# The band gap of SnSiO4 (Pmn2_1) as a function of biaxial strain in the (001) plane

Our task is to find the biaxial strain in the (001) plane that brings the band gap of SnSiO4 (Pmn2_1) to 1.878 eV, within 0.030 eV. Each trial is a calculation with PBE, run in GPAW 26.7.0. Only a fixed set of settings can be run: -2.4, -1.2, 0, +1.2 and +2.4 %.

Our first run is at 0 %. It yields 1.744 eV. We are below the target so far. To learn which way to go, we calculate at +2.4 % as well, which gives 1.456 eV. A linear estimate from the last two runs puts the target at about -1.1 %. The closest setting we can use is -1.2 %, and it gives 1.881 eV. This meets the target of 1.878 eV within the tolerance. The search took three runs.